We look for the share of In replaced by Al that brings the lattice parameter b of GaIn2Te3 (C2/m) to 4.29 Å, allowing a tolerance of 0.01 Å. The calculations use PBEsol in GPAW. Calculations are available only at 0, 25, 50, 75 and 100 %, so the answer has to be one of these settings.

The first run, at 75 %, gives 4.13 Å. The value is below the target. With only one point we cannot tell the direction, so we try 25 % as well, which gives 4.23 Å. The step helped but was too small, so we continue to 0 % and find 4.29 Å. Since this is within the tolerance of the target value, the search is complete after three runs.

Here, in the order they were made, are all the runs discussed above.

<table>
<tr><th>share replaced (%)</th><th>b (Å)</th></tr>
<tr><td>75</td><td>4.13</td></tr>
<tr><td>25</td><td>4.23</td></tr>
<tr><td>0</td><td>4.29</td></tr>
</table>